### The volume per atom of Li2S (antifluorite) as a function of share of S replaced by O

The aim is to find the share of S replaced by O that brings the volume per atom of Li2S (antifluorite) to 9.69 Å³, to within 0.40 Å³. Calculations use PBEsol in VASP. We can run at 0, 25, 50, 75 and 100 % only.

At 0 %, the first result is 15.06 Å³. Because the first run already sat at one end of the range and came out too high, the search can only move to one side. With 50 %, the result is 11.41 Å³.

Linearly, the last two runs point to about 74 %. Running at 75 %, the nearest available, yields 9.73 Å³. Since this falls within the tolerance, no further run is needed.